This section searches 8 crystals with the cubic Laves structure for a Young's modulus of 146 GPa, with a tolerance of 4 GPa. The Young's modulus is calculated for each candidate in turn, with PBEsol in GPAW 26.7.0. Earlier calculations give the formation energy of each candidate, as listed below.

```
candidate  formation energy (eV/atom)
BaAl2                          -0.242
SrCo2                           0.396
LaPt2                          -1.055
CaAl2                          -0.340
YNi2                           -0.445
MgRu2                           0.229
SrAl2                          -0.271
TiZn2                          -0.216
```

The choice is guided by a trend seen in earlier results for crystals with the cubic Laves structure: those with a higher formation energy mostly show a lower Young's modulus. The first candidate is LaPt2, with a Young's modulus of 186 GPa. Too high, so YNi2 is tried next, with a higher formation energy of -0.445 eV/atom. Its result is 145 GPa. This is the crystal the search was looking for, found after two runs.